At which pressure does the band gap of CdI2 (CdI2 type) reach 2.21 eV, within 0.03 eV? Runs with r2SCAN+rVV10 in the unnamed code answer this. The choice is limited to 0, 0.3, 0.7, 1.5, 3, 5, 7.5 and 10 GPa, since calculations are possible at these settings and at no others.

A first run at 0 GPa yields 2.76 eV. The search began at the limit of the available settings, and the result there was too high. With only one direction left open, the next run took 0.7 GPa and returned 2.73 eV. A linear estimate puts the target at roughly 12.83 GPa, so the next run is at 10 GPa, the closest setting. It gives 2.21 eV. Since the result is within the tolerance, the search ends.